The question here is at which biaxial strain in the (001) plane the strain normal to the plane of MnFe2CoB2 (Cm) reaches 0.826 %, within 0.100 %. It is answered with SevenNet-0 calculations in SevenNet 0.13.0. Calculations for this entry are available only at -1.6, -0.8, +0.8 and +1.6 %.

The opening run is made at +0.8 % and comes out at -0.534 %. The value so far is too low, and since a crystal that is stretched in a plane usually gets thinner across it, the next setting to try is -1.6 %, which gives 1.124 %. A linear estimate from the last two results puts the target near -1.17 %, so the next run is at -0.8 %, the closest setting available, and gives 0.551 %. Although -1.6 % and -0.8 % are adjacent settings whose results enclose the target of 0.826 %, neither falls within the tolerance, so the search finds no match. Of the two, -0.8 % comes closest at 0.551 %. A linear interpolation between them suggests the target would be reached near -1.18 %.

The following table gathers all of these runs in the order in which they were carried out.

```
strain (%)	normal strain (%)
0.8	-0.534
-1.6	1.124
-0.8	0.551
```